Finding the biaxial strain in the (100) plane that gives Cd2SeS (Cm) a chosen in-plane stress

For Cd2SeS (Cm), which biaxial strain in the (100) plane gives an in-plane stress of 0.53 GPa, to within 0.05 GPa? Calculations with MACE-MPA-0+D3(BJ), run in MACE 0.3.16, will tell us. The runs are restricted to -1, -0.5, +0.5 and +1 %, and no other settings can be used.

At -0.5 %, the first calculation gives -0.26 GPa.

Our value is too low. It is known that more stretching needs more tensile stress, so the search continues with +1 %. This gives 0.51 GPa. As this falls within the tolerance, we stop the search, having made two runs in total.